### Finding the biaxial strain in the (0001) plane that gives Mo2Se3S (P-6m2) the wanted strain normal to the plane

I want to find the biaxial strain in the (0001) plane at which Mo2Se3S (P-6m2) has a strain normal to the plane of -0.589 %, to within 0.050 %. The runs use PET-MAD-S 1.6+D3(BJ) in UPET. For reference, the settings that can be run are -1.5, -0.75, +0.75 and +1.5 %. Values in between cannot be computed directly.

The run at -1.5 % comes out at 0.403 %. The value so far is too high. Since a crystal that is stretched in a plane usually gets thinner across it, the next run moves to -0.75 %, which gives 0.225 %.

The direction was right, the step too short. At +0.75 % the value is -0.267 %. A straight line through the last two runs reaches the target at about +1.73 %. The nearest available setting is +1.5 %, which gives -0.555 %. This meets the target of -0.589 % within the tolerance, which ends the search.